Using PET-OMAD-S in UPET, the mean nearest-neighbour distance of 11 crystals that contain sodium is calculated one at a time until one comes to 1.71 Å, within 0.06 Å. For every candidate the mean atomic mass is already available, as shown in the following table.

| candidate | mean atomic mass (u) |
|---|---|
| Na6ZnSb2 (C2/m) | 50 |
| NaSiGeN3 (Cm) | 28 |
| Cs2NaScI6 (Fm-3m) | 110 |
| NaN3 (R-3m) | 16 |
| Na3PSe4 (P-42_1c) | 52 |
| NaLiCrO4 (Cmcm) | 21 |
| NaGe2 (CdI2 type) | 56 |
| NaLiAl2Se4 (P4/mmm) | 50 |
| NaCuCl2 (R-3m) | 39 |
| NaAg3I4 (P-43m) | 107 |
| Cs2NaInI6 (P4/mmm) | 117 |

The choice was guided by earlier results for crystals that contain sodium, where those with a higher mean atomic mass mostly had a larger mean nearest-neighbour distance. The first candidate was Cs2NaInI6, with a mean nearest-neighbour distance of 3.12 Å. Too high, so the search moved to a lower mean atomic mass. The next candidate, NaCuCl2 with 39 u, gave 2.59 Å. The value is too high, so the next choice was NaN3, whose mean atomic mass is lower at 16 u. It came out at 1.51 Å. From the two latest results, a straight line suggests a mean atomic mass of roughly 20 u. Among the remaining candidates, NaLiCrO4 is closest with 21 u. Its result was 1.79 Å. The short version is that the search found nothing. Its guiding rule and the values we have so far point to a mean atomic mass between 16 u and 21 u for the crystal we are after. Among the candidates still untried, none has a value in that interval. Of everything we computed, NaLiCrO4 was nearest, at 1.79 Å.